Task: find the shear strain between [11-20] and [1-100] at which the mean nearest-neighbour distance of TaNbC2 (P-6m2) reaches 2.2462 Å, within 0.0008 Å. Calculations with PBEsol in VASP answer this. Runs are possible only at 0, +1.5, +3 and +4.5 %.

A first calculation at +1.5 % returns 2.2519 Å.

The value exceeds the target. To find the direction, a second run is made at +4.5 %. Result: 2.2436 Å.

A straight line through the last two runs reaches the target near +3.6 %. The nearest available setting is +3 %, which gives 2.2477 Å.

Between +3 % and +4.5 %, two neighbouring settings, the result passes 2.2462 Å. Neither is close enough. +3 % is nearest, with 2.2477 Å. By a straight line, the target would be reached at about +3.5 %.